## Protocol: selecting one of the crystals of three elements by its Young's modulus

The question is which of 14 crystals of three elements has a Young's modulus of 24.03 GPa, within 6.00 GPa. I calculate the Young's modulus for one candidate at a time with SevenNet-0+D3(BJ) in SevenNet.

From earlier calculations I already have the formation energy for every candidate:

\begin{tabular}{lr}
\hline
candidate & formation energy (eV/atom) \\
\hline
Mg2CdCl6 (P-31m) & -1.7757 \\
Sn3Se2S4 (C2/m) & -0.4951 \\
YTaO4 (P2\_1/c) & -3.2776 \\
CdHg4Te5 (I-4m2) & -0.1554 \\
SnSiO4 (F-43m) & -2.0250 \\
HfNbO4 (C2/m) & -2.9442 \\
Bi4TeSe5 (Cm) & -0.3910 \\
AlInO3 (Cm) & -2.2487 \\
In2Pb2O5 (Ima2) & -1.3556 \\
Sb8Se3S9 (Pm) & -0.3709 \\
LiTaO2 (P6\_3/mmc) & -2.4214 \\
SiCO4 (F-43m) & -1.7375 \\
Bi2TeSe (P3m1) & -0.2923 \\
TaCuO3 (R-3c) & -2.0280 \\
\hline
\end{tabular}

Earlier results for crystals of three elements show that those with a higher formation energy mostly have a lower Young's modulus. I use this to guide the choice of the next candidate.

1. I start with Bi4TeSe5. Its Young's modulus comes out as 32.52 GPa.
2. Since the result exceeds the target, I choose Bi2TeSe, with a higher formation energy of -0.2923 eV/atom. It yields 38.15 GPa.
3. The result for Bi2TeSe went against the expected direction, so the formation energy is not all that matters. I carry on with the search. Since the result exceeds the target, I choose CdHg4Te5, with a higher formation energy of -0.1554 eV/atom. It yields 20.25 GPa.

With this crystal the target is met, and I end the search after three runs.